For HfS2 (CdI2 type), which share of S replaced by Se brings the lattice parameter b to 3.738 Å? We accept a result within 0.005 Å. Calculations are done with PET-MAD-S 1.6+D3(BJ), using UPET 0.3.1. The available settings are 0, 25, 50, 75 and 100 %. No other values can be run.

Starting at 50 % gives 3.694 Å. This is too low. One run does not show which way to go. So a second run is made at 75 %. It gives 3.717 Å. Draw a straight line through the last two points. It hits the target near 98 %. The next run is at 100 % and gives 3.741 Å. This is within the tolerance. The search ends after three runs.

The table lists all runs described above, in the order they were made.

\begin{tabular}{lr}
\hline
share replaced (\%) & b (Å) \\
\hline
50 & 3.694 \\
75 & 3.717 \\
100 & 3.741 \\
\hline
\end{tabular}